**Setting the biaxial strain in the (001) plane for a target volume per atom in HfTiN2 (C2)**

Calculations with PET-MAD-S 1.6 in UPET are used to find the biaxial strain in the (001) plane at which the volume per atom of HfTiN2 (C2) comes to 10.808 Å³, within 0.030 Å³. The available runs cover -2.4, -1.2, 0, +1.2 and +2.4 % and nothing in between.

The first run, at 0 %, gives 10.666 Å³. So far the result is too low, and stretching a crystal usually gives it more volume. That points the search toward +1.2 %, where the value becomes 10.810 Å³. With the target reached within the tolerance, no further runs are needed. In total the search took two runs.